Using UPET with PET-OMat-S, I went through 13 crystals of space group F-43m that contain oxygen one at a time to find one with a maximum zone-centre phonon frequency without LO shift of 1023.09 cm⁻¹, within 20.00 cm⁻¹. For each candidate, the volume per atom from earlier calculations is as follows.

| candidate | volume per atom (Å³) |
|---|---|
| AlGaRu4O8 | 11.02 |
| SrZrTiPbO6 | 13.44 |
| KEuHfCrO6 | 12.64 |
| RbSrLaWO6 | 16.21 |
| MgTi4NiO8 | 11.16 |
| KLaTaFeO6 | 12.41 |
| LaZnTlMoO6 | 13.07 |
| RbClO4 | 19.92 |
| NaLaTaFeO6 | 12.05 |
| CaCr4CoO8 | 11.61 |
| SrCaTaRuO6 | 12.68 |
| ZrSiO4 | 23.76 |
| NaLiV4O8 | 11.26 |

Earlier results for crystals of space group F-43m that contain oxygen show that those with a larger volume per atom mostly have a higher maximum zone-centre phonon frequency without LO shift as well. That guides which candidate to try.

LaZnTlMoO6 goes first and comes out at 771.15 cm⁻¹.

Too low. Going to a larger volume per atom, I picked RbClO4 (19.92 Å³), which gives 1014.27 cm⁻¹.

That is the one. Finished after two runs.